Strain along [0001] under uniaxial stress required for a given volume per atom of FeCoPd (P3m1)

For FeCoPd (P3m1), the strain along [0001] under uniaxial stress was sought at which the volume per atom equals 13.029 Å³ to within 0.009 Å³, using MACE with MACE-MPA-0. Calculations are available only at -2, -1, 0 and +1 %.

Starting at -2 % gave 12.975 Å³. It is known that stretching a crystal usually gives it more volume. Because the current value is too low, 0 % was chosen next, and it yielded 13.085 Å³.

Joining the last two results by a straight line puts the target at roughly -1.0 %. At -1 %, the nearest available setting, the result was 13.026 Å³. The required value of 13.029 Å³ is reproduced within the tolerance. No further settings were tried.

The sequence of runs is reproduced in the table that follows.

```
strain (%),volume per atom (Å³)
-2,12.975
0,13.085
-1,13.026
```